Identification of a crystal of prescribed transverse speed of sound among crystals of space group P1 that contain phosphorus

The task is to find, among 17 crystals of space group P1 that contain phosphorus, one whose transverse speed of sound equals 3.116 km/s within 0.100 km/s. Each candidate is calculated in turn with UPET 0.3.1 at the PET-MAD-S 1.6 level. In the following table, the volume per atom known from earlier calculations is shown for each candidate.

```
candidate      volume per atom (Å³)
AlGa2As2P                      22.0
Zn2Ge2SbAsP2                   22.5
Al4B2P5N                       15.5
Al3In3Sb2AsP3                  26.0
Ga4B2Sb3P3                     20.3
Li2AsPSe4                      22.3
AlGa2InSb3P                    28.2
Al3GaPN3                       12.6
Zn2Si2SbAsP2                   21.5
Ga4In4As3P5                    23.8
Ga2InB3As2P4                   17.2
AlIn5SbAs3P2                   27.5
Hg2GeSnBi3P                    32.8
TaNbPN                         13.5
Ga2InSb3As2P4                  24.8
Ga2BSbP2                       19.1
Al3Ga5P4N4                     15.1
```

Earlier results for crystals of space group P1 that contain phosphorus show that a larger volume per atom mostly goes with a lower transverse speed of sound. This is used to guide the choice of candidates.

The search is begun with Hg2GeSnBi3P, for which 1.213 km/s is obtained. Since the result is too low, a smaller volume per atom is required. The candidate Zn2Ge2SbAsP2 (22.5 Å³) gives 2.830 km/s. By a straight line through the last two points, the target lies near a volume per atom of 20.7 Å³. Ga4B2Sb3P3, with 20.3 Å³, comes closest and gives 3.238 km/s. A straight line through the last two results puts the target at a volume per atom of about 21.0 Å³. Of the remaining candidates, Zn2Si2SbAsP2 comes nearest (21.5 Å³) and gives 3.223 km/s. Too high a value calls for a larger volume per atom, and AlGa2As2P, with 22.0 Å³, is calculated next, yielding 3.119 km/s. This is the crystal that was sought, and the search ends after five runs.